This section seeks the biaxial strain in the (001) plane for which Si3GeO8 (C2) attains a minimum direct gap of 5.470 eV, allowing a deviation of 0.008 eV. The minimum direct gap is calculated with LAK using VASP. The crystal structures used in these calculations had previously been relaxed with r2SCAN. Runs were possible at -1, 0, +1 and +2 % only, and the discussion below is confined to these settings.

As a starting point, the calculation at +2 % gives 5.422 eV. An extreme setting was chosen for the first run, and the result falls short of the target. Consequently the search is confined to one side of the range. The next run, at 0 %, returns 5.532 eV.

A straight line through the last two results reaches the target at about +1.1 %. The nearest available setting is +1 %, which gives 5.475 eV. With this result, the target of 5.470 eV is met within the tolerance, and the search concludes after three runs.